## The work function of films with (10-10) faces that contain magnesium: a screening study

The task is to find, among 13 films with (10-10) faces that contain magnesium, one with a work function of 3.4 eV, within 0.1 eV. Candidates are calculated one after another with PBEsol in VASP. For each candidate, the mean nearest-neighbour distance is available from earlier calculations:

```
candidate,crystal structure,film,mean nearest-neighbour distance (Å)
Mg2Sc(10-10),P6_3/mmc,11.1 Å,3.1458
MgSiN2(10-10),R-3m,4.9 Å,1.7574
Mg4NiO5(10-10),–,"14 Å, Ni at the surface",1.9214
Mg2Zn3CuO6(10-10),–,"10 Å, Cu at the surface",1.9768
CaMg2(10-10),P6_3/mmc,16.1 Å,3.2129
SrMg2(10-10),P6_3/mmc,11.1 Å,3.2923
MgPdO2(10-10),R-3m,4.4 Å,1.9967
Mg2Zn3CdO6(10-10),–,"10 Å, Cd at the surface",2.0590
Mg4CuO5(10-10),–,"14 Å, Cu at the surface",1.9254
MgAl2AgAu2(10-10),P-3m1,7.8 Å,2.6097
LiMg2(10-10),P-3m1,5.5 Å,3.0126
Mg2PtSi(10-10),P6_3/mmc,11.1 Å,2.5587
YMg2(10-10),P6_3/mmc,10.4 Å,3.0906
```

Among films with (10-10) faces that contain magnesium, a larger mean nearest-neighbour distance has mostly gone with a smaller work function in earlier results. This guides which candidate to try next.

1. The search begins with Mg4CuO5(10-10), for which the work function is 5.8 eV.
2. The result lies above the target, so we pick CaMg2(10-10), whose mean nearest-neighbour distance of 3.2129 Å is larger. Its result is 3.2 eV.
3. A linear estimate from the last two results places the target near a mean nearest-neighbour distance of 3.1139 Å. The nearest remaining candidate is YMg2(10-10) (3.0906 Å), which yields 3.4 eV.

This crystal meets the target within the tolerance, and no further candidates need to be checked.